## Picking a crystal from crystals that contain cobalt by its density

In this example we had 15 crystals that contain cobalt and wanted to find one with a density of 7.160 g/cm³, within 0.200 g/cm³. We calculated the density with r2SCAN in the unnamed plane-wave code, one candidate at a time. The table below lists the mean atomic mass of each candidate, which was already known before the search.

| candidate | mean atomic mass (u) |
|---|---|
| Co3NiSi8 (Cmmm) | 38.3 |
| Co3IrSi8 (C2/m) | 49.5 |
| Fe2Co3Ni3 (Fmmm) | 58.1 |
| TaNbCo3Cu3 (P-6m2) | 80.2 |
| Co2IrSi6 (P-3m1) | 53.2 |
| Zn2CdCo6Si3 (Cmmm) | 56.8 |
| Al4CoNi2Ir (Pmmm) | 59.6 |
| CoRu5Sn6 (C2/m) | 106.4 |
| Co2NiRuSi8 (Pmm2) | 41.9 |
| ZrCo (CsCl type) | 75.1 |
| Co4BC (Fdd2) | 43.1 |
| FeCoPt2 (F-43m) | 126.2 |
| CoPtSiGe (Pm) | 88.7 |
| Lu2Co3Si5 (Ibam) | 66.7 |
| Al4Co2AgRu (I4/mmm) | 54.3 |

We used a trend seen in earlier results for crystals that contain cobalt: those with a higher mean atomic mass mostly had a higher density. This guided which candidate we picked.

We began with Co2IrSi6 and obtained a density of 6.598 g/cm³. We were below the target. Following the rule of thumb, we tried Al4CoNi2Ir, whose mean atomic mass of 59.6 u is higher. The result was 8.169 g/cm³. A straight line through the last two results put the target at a mean atomic mass of about 55.5 u. Of the candidates left, Al4Co2AgRu came nearest (54.3 u), and it gave 7.029 g/cm³. Since this matched the target of 7.160 g/cm³ closely enough, we had found the crystal we wanted.